The task is to identify which of 12 crystals of space group P6/mmm has a linear thermal expansion coefficient at 300 K of 6.02 ×10⁻⁶/K, within 0.20 ×10⁻⁶/K. The linear thermal expansion coefficient at 300 K is calculated with PET-OMAD-S in UPET, one candidate at a time.

Values of the Debye temperature from earlier calculations are listed below for all candidates.

| candidate | elastic Debye temperature (K) |
|---|---|
| InNi | 303.6 |
| Hf3NbB8 | 685.8 |
| Hf3TiB8 | 720.6 |
| CaPd5 | 329.8 |
| BaPd5 | 272.5 |
| CaPt5 | 295.7 |
| AlB2 | 932.6 |
| Mg3ScB8 | 1052.2 |
| LuYCo6B4 | 543.9 |
| SrPd5 | 303.7 |
| HfAl3B8 | 742.5 |
| YZr3B8 | 854.2 |

For crystals of space group P6/mmm, earlier results indicate that the linear thermal expansion coefficient at 300 K is mostly smaller where the Debye temperature is higher. This trend is used to choose the next candidate.

Starting with LuYCo6B4, one obtains a linear thermal expansion coefficient at 300 K of 9.67 ×10⁻⁶/K. As the result exceeds the target, the next candidate should have a higher Debye temperature. AlB2, at 932.6 K, is chosen and yields 11.81 ×10⁻⁶/K. The value obtained for AlB2 runs counter to the rule of thumb and lies further from the target. Other influences besides the Debye temperature are thus at work, and the search goes on. Since the result is too high, the search moves to a higher Debye temperature. The candidate Mg3ScB8, whose Debye temperature is 1052.2 K, gives 6.16 ×10⁻⁶/K. This result matches the target within the tolerance, so the crystal is the one being looked for. The search required three runs.